The lattice parameter c of YNb6Sn6 (P6/mmm) should come to 9.624 Å, within 0.020 Å. The share of Nb replaced by V that achieves this is sought with PBE in VASP. The available settings are 0, 16.7, 66.7, 83.3 and 100 %, and nothing in between can be run.

At 83.3 %, the first result is 9.323 Å. The value falls short of the target. To find the direction, a second run is made at 16.7 %. Result: 9.562 Å.

That step moved toward the target, not far enough. A run at 0 % yields 9.615 Å. Here the search ends, since the result is within the tolerance.